### Search over biaxial strain in the (0001) plane for a target mean nearest-neighbour distance of MgZnO2 (P3m1)

Calculations with LDA+U in Quantum ESPRESSO were used to find at which biaxial strain in the (0001) plane the mean nearest-neighbour distance of MgZnO2 (P3m1) came to 1.951 Å, within 0.001 Å. The calculations could be set up only at the following settings: 0, +0.5, +1 and +1.5 %.

The starting point was +1.5 %, where the value came out as 1.961 Å.

At this point the result was too high. It is known that stretching a crystal usually moves its atoms apart, so the search moved to +1 %. This gave 1.958 Å.

From the last two runs, a linear estimate placed the target near -0.17 %. The closest setting that could be used was 0 %, where the value was 1.951 Å.

The result matched the target of 1.951 Å within the tolerance, and no further runs were made.

The runs described above are collected in the table below, in the order in which they were performed.

```
strain (%),mean nearest-neighbour distance (Å)
1.5,1.961
1,1.958
0,1.951
```